At which biaxial strain in the (0001) plane does the density of In2AuSn2Sb (R3m) reach 7.471 g/cm³, within 0.010 g/cm³? We answer this with rev-vdW-DF2 calculations in CP2K. Only the settings -1.2, 0, +1.2 and +2.4 % are available for runs.

The search begins at +2.4 %, with a result of 7.338 g/cm³. Because stretching a crystal usually lowers its density, a result that is too low points to 0 % as the next setting. That run gives 7.465 g/cm³. With the result inside the tolerance around the target of 7.471 g/cm³, the search finishes after two runs.